Among 9 crystals of space group C222 that contain oxygen, one with a mean nearest-neighbour distance of 2.071 Å, within 0.008 Å, was to be found. Candidates were calculated one at a time with SevenNet-l3i5 in SevenNet.

The candidates are listed below together with their mean atomic mass, known from before.

\begin{tabular}{lr}
\hline
candidate & mean atomic mass (u) \\
\hline
NbSi2O6 & 27.23 \\
ZrHfTi2O8 & 41.12 \\
HfSn3O8 & 55.22 \\
ZrHfRu2O8 & 49.99 \\
ZrHf2TiO8 & 52.01 \\
Ti2SnO6 & 34.49 \\
HfSi3O8 & 32.56 \\
Hf2SiGeO8 & 48.81 \\
Ti3NbO8 & 30.37 \\
\hline
\end{tabular}

The candidates were chosen with the help of earlier results for crystals of space group C222 that contain oxygen, in which a higher mean atomic mass mostly goes together with a larger mean nearest-neighbour distance.

For Ti2SnO6, the first candidate, the mean nearest-neighbour distance came out as 1.831 Å.

Too low a result was obtained, and the next candidate, ZrHf2TiO8, was picked for its higher mean atomic mass of 52.01 u. Its result is 2.020 Å.

Too low, so the search moved to a higher mean atomic mass, choosing HfSn3O8 at 55.22 u. It gave 2.075 Å.

With this value the target of 2.071 Å is reached within the tolerance, and this crystal was taken as the answer after three runs.